The question was at which biaxial strain in the (100) plane the effective electron mass of CO2 (Pnma) would come to 1.152 mₑ, with a tolerance of 0.007 mₑ. Calculations with LDA in GPAW were used to answer it. Before these calculations, the structures were relaxed with HSE06+D3. Runs could be carried out only at -2.25, -1.5, -0.75 and 0 %.

The first run, at 0 %, gave 1.056 mₑ.

The first result, obtained at the end of the available range, was too low. Only one direction was left to search, and -0.75 % was tried next. It gave 1.094 mₑ.

The change was in the right direction but too small, so we went on to -1.5 % and obtained 1.140 mₑ.

The result improved but still missed the target, so the search moved further, to -2.25 %, giving 1.174 mₑ.

The results for -2.25 % and -1.5 % lay on opposite sides of 1.152 mₑ, and these two settings are next to each other in the list, so no further setting was left to try. Neither result was within the tolerance. The closest was -1.5 %, giving 1.140 mₑ, and a straight-line estimate between them came to about -1.76 %.